## A wanted density among crystals of three elements

Which of 10 crystals of three elements has a density of 2.337 g/cm³, within 0.200 g/cm³? The density is calculated with TPSS in VASP, one candidate at a time. We already have the mean atomic mass for all candidates, as listed here.

```
candidate         structure  mean atomic mass (u)
CsMgF3     cubic perovskite                 42.84
In2AuSn2               I4mm                132.81
MgZn3O4               I-42m                 35.56
WMoO6                  P4/n                 46.97
In4As3P                  Pm                 89.38
Al2SbAs               P-4m2                 62.66
GaInSb2               P-4m2                107.02
CaSn2Sb2              P-3m1                104.20
ScPS4                   I-4                 34.03
NbMoN                  P3m1                 67.62
```

Among crystals of three elements, a higher mean atomic mass has mostly gone with a higher density in earlier results. The search uses this to pick candidates.

Candidate 1 is In2AuSn2. The calculation gives 9.024 g/cm³.

The result is too high. We move to a crystal with a lower mean atomic mass, MgZn3O4 (35.56 u), which gives 4.887 g/cm³.

Since the value lies above the target, we take ScPS4, whose mean atomic mass is lower at 34.03 u. Its result is 2.335 g/cm³.

Since this lies within the tolerance, the search ends with this crystal.